# Determination of the strain along [001] under uniaxial stress that sets the mean nearest-neighbour distance of SiGe2Sn (P-4m2)

This section determines the strain along [001] under uniaxial stress for which SiGe2Sn (P-4m2) has a mean nearest-neighbour distance of 2.5112 Å, with a tolerance of 0.0008 Å. The calculations were done with UPET 0.3.1 at the PET-MAD-S 1.6 level. Calculations are available only at the following settings: 0, +1.2, +2.4 and +3.6 %.

Run 1 at 0 % gives 2.5057 Å. So far the value is too low. It is known that stretching a crystal usually moves its atoms apart. The next setting is therefore +2.4 %, which gives 2.5138 Å. A straight line through the last two points meets the target at about +1.6 %, so the next run is at +1.2 %, the nearest available setting. It gives 2.5096 Å. Of the available settings, +1.2 % and +2.4 % are neighbours whose results lie on either side of the target of 2.5112 Å, both outside the tolerance. +1.2 % gives the closest value, 2.5096 Å. The target would be reached at about +1.7 % on a straight line between the two results.